Here the goal is a band gap of 2.055 eV, to within 0.100 eV, and the candidates are 14 crystals that contain gallium. Using PBEsol in SIESTA 5.4.2, we calculate them one at a time. For the geometry, an earlier relaxation with PBE was used. The table below gives the mean atomic mass, which is known for all candidates:

```
candidate             mean atomic mass (u)
GaInSbAs (R3m)                       95.31
AlGa2As3 (P3m1)                      65.20
ScAl2Ga4AsN8 (I-4m2)                 35.30
AlGa3Sb3As (P3m1)                    84.54
Sc3Zn2GaO8 (R-3m)                    33.10
AlGa4In2AuSb8 (Cm)                  106.66
Ga4As3P (R3m)                        66.83
GaInSbP (R3m)                        84.32
ScGa5N6 (P3m1)                       39.80
AlGa5P6 (Cm)                         46.79
Sc2Zr2GaIn (P-6m2)                   76.15
Y2Sc4GaN7 (R3m)                      37.53
ScAlGaInO6 (Cm)                      35.25
Sc3GaO6 (R-3)                        30.06
```

Previous results give us a rule of thumb for crystals that contain gallium. When their mean atomic mass is higher, their band gap is mostly smaller, and this guides the choice.

1. We start with ScAl2Ga4AsN8, which comes out at 0.000 eV.
2. The value lies below the target. A crystal with a lower mean atomic mass should help, so Sc3GaO6 (30.06 u) is next, giving 4.128 eV.
3. The last two results, joined by a straight line, reach the target at a mean atomic mass of about 32.69 u. Among the remaining crystals, Sc3Zn2GaO8 is nearest with 33.10 u, giving 2.834 eV.
4. That is too high, so the next pick has a higher mean atomic mass: ScAlGaInO6, at 35.25 u. It gives 2.588 eV.

The trail ends here without a match. The pattern in the data points to a mean atomic mass somewhere between 35.25 u and 35.30 u, but no candidate that is still untested lies in that range. Of the crystals we did try, ScAlGaInO6 came nearest, with 2.588 eV.